Which of the crystals of two elements has the minimum direct gap we are after?

Among 10 crystals of two elements, we calculate the minimum direct gap of one candidate at a time with PBE0@PBE in GPAW 26.7.0, looking for one within 0.2 eV of 5.9 eV. Before these calculations, the structures had been relaxed with PBE.

Here is the known mean atomic mass for each candidate:

```
candidate     structure  mean atomic mass (u)
WO3           ReO3 type                  58.0
CdS         zinc blende                  72.2
Li2O       antifluorite                  10.0
NaF           rock salt                  21.0
Si3N4             Fd-3m                  20.0
SiO2             P6_322                  20.0
GeO2                 Cc                  34.9
CdF2           fluorite                  50.1
SiO2                 Cm                  20.0
Si13Ge3              Cm                  36.4
```

Among crystals of two elements, a higher mean atomic mass has mostly gone together with a smaller minimum direct gap in earlier results. That helps decide which candidate to try.

SiO2 (P6_322) goes first, and its minimum direct gap comes out at 8.1 eV. The result is above the target, so we turn to a crystal with a higher mean atomic mass, namely Si13Ge3 (36.4 u), which gives 1.8 eV. A linear estimate from the last two results points to a mean atomic mass near 25.7 u. Of those still untested, NaF is closest at 21.0 u, and it comes out at 9.0 eV. The last two results, joined by a straight line, reach the target at a mean atomic mass of about 27.6 u. Among the remaining crystals, GeO2 is nearest with 34.9 u, giving 5.8 eV. That settles it: this crystal is the one we were after.